**Searching among crystals that contain indium for a set value of elastic constant C13**

We look for a crystal among 12 crystals that contain indium whose elastic constant C13 is 26.62 GPa, to within 1.00 GPa. Each candidate is calculated in turn, using PET-OMat-S in UPET.

The table below gives the volume per atom of each candidate, taken from earlier calculations.

| candidate | volume per atom (Å³) |
|---|---|
| NaScInHg (P4/nmm) | 23.278 |
| In3CuAu2Sn6 (P-3m1) | 27.229 |
| Ga3InSb2N6 (P31m) | 14.870 |
| InCuSe2 (R3m) | 25.297 |
| Al4InN5 (R-3m) | 9.298 |
| AlIn6Sb4P3 (R3m) | 31.167 |
| In2AgAuPd2 (P-6m2) | 18.332 |
| ZrTiInC (P-6m2) | 16.916 |
| In2AuSb3 (P-3m1) | 27.385 |
| InAgSe2 (R-3m) | 23.032 |
| GaInP2 (P3m1) | 23.643 |
| AlInP2 (P3m1) | 23.501 |

For crystals that contain indium, earlier results link the volume per atom and the elastic constant C13. Where the volume per atom is larger, the elastic constant C13 is mostly lower. This guides the selection. We start with NaScInHg. The calculation gives 39.60 GPa. The result exceeds the target. So we choose AlIn6Sb4P3, whose volume per atom is larger at 31.167 Å³. Its result is 24.59 GPa. The result falls short of the target. So we choose In3CuAu2Sn6, whose volume per atom is smaller at 27.229 Å³. Its result is 26.98 GPa. The tolerance is met by this crystal. The search took three runs in total.